The task is to find which of 11 films with (10-10) faces has an ionisation energy of 5.86 eV, within 0.08 eV. The ionisation energy is calculated for one candidate at a time with HSE06@PBE in GPAW 26.7.0. The crystal structures were relaxed beforehand with a different method, r2SCAN. The table below collects the band gap of all candidates, as obtained in earlier calculations.

| candidate | crystal structure | film | band gap (eV) |
|---|---|---|---|
| Al2GaB3N6(10-10) | P31m | 12.8 Å | 3.73 |
| KAgBr2(10-10) | P-3m1 | 14.7 Å | 3.35 |
| BeS(10-10) | wurtzite | 14.8 Å | 4.56 |
| AlAs(10-10) | wurtzite | 7.0 Å | 2.36 |
| CsICl2(10-10) | R-3m | 7.2 Å | 3.33 |
| ZnSe(10-10) | wurtzite | 7.0 Å | 2.85 |
| HgSe(10-10) | P3_121 | 13.5 Å | 1.78 |
| InP(10-10) | wurtzite | 10.8 Å | 1.63 |
| NaLaTe2(10-10) | R-3m | 6.6 Å | 2.18 |
| BP(10-10) | wurtzite | 16.5 Å | 1.20 |
| Mg2SnS3(10-10) | P-3m1 | 16.4 Å | 1.46 |

Earlier results for films with (10-10) faces show that those with a larger band gap mostly have a higher ionisation energy. The search uses this to choose the next candidate.

The first run, for InP(10-10), yields an ionisation energy of 5.53 eV. With the value too low, NaLaTe2(10-10) follows, with a larger band gap of 2.18 eV. It yields 4.67 eV. For NaLaTe2(10-10), the result moved the wrong way. The band gap is therefore not the only factor, and the search continues. Since the value is below the target, a crystal with a larger band gap is chosen next. This is Al2GaB3N6(10-10), at 3.73 eV, and it gives 5.83 eV. This crystal meets the target of 5.86 eV, found after three runs.